The question here is at which strain along [001] under uniaxial stress the volume per atom of MnFeNi5Pt (Immm) reaches 11.849 Å³, within 0.004 Å³. We answer it with SevenNet-0 calculations in SevenNet 0.13.0. Keep in mind that calculations can be run only at -1, 0, +1 and +2 %, so the answer has to be one of these settings.

At 0 %, the first calculation gives 11.877 Å³. The result so far is too high, and stretching a crystal usually gives it more volume. On that basis the search continues with -1 %, which returns 11.849 Å³. This meets the target of 11.849 Å³ within the tolerance, so no further runs are needed.